We want the biaxial strain in the (001) plane at which P3N5 (Imm2) has a strain normal to the plane of -0.421 %, give or take 0.080 %. I used PBEsol+D3(BJ) in SIESTA 5.4.2 to find it. I can only run it at -2.4, -1.2, +1.2 and +2.4 %.

Starting at -1.2 %, I got 0.390 %. The current value is too high. The relevant fact here is that a crystal that is stretched in a plane usually gets thinner across it. Following it, the next setting is +1.2 %. That run gives -0.400 %. This one is within the tolerance. The search is finished.